The task is to pick, from 11 crystals of space group C2/m, a crystal whose mean nearest-neighbour distance is 2.6019 Å, give or take 0.0300 Å. Each candidate is calculated in turn with PET-OMAD-S, using UPET.

The following table gives the mean atomic mass of each candidate. These values are known before the search begins.

```
candidate   mean atomic mass (u)
HfTi2V3N6                     43
Li2HF                          8
Sc3Al2N5                      26
NbO2                          42
ZrHf2Ti2N5                    61
Ca2Nb2O7                      34
Ge3SnS4                       58
Ag2CO3                        46
W2MoSi6                       70
Ni2Cu3                        62
Sb4Te5Se                     120
```

Earlier calculations on crystals of space group C2/m show a trend that guides our choice: crystals of this kind with a higher mean atomic mass mostly have a larger mean nearest-neighbour distance. First we take Ag2CO3, for which the mean nearest-neighbour distance is 1.6744 Å. Since the value is too low, a crystal with a higher mean atomic mass is chosen next. This is Sb4Te5Se, with 120 u, and it gives 3.0049 Å. Since the value exceeds the target, the next candidate should have a lower mean atomic mass. The calculation for W2MoSi6, whose mean atomic mass is 70 u, gives 2.5922 Å. This falls within the tolerance, so the search is complete after three runs, and this crystal is our answer.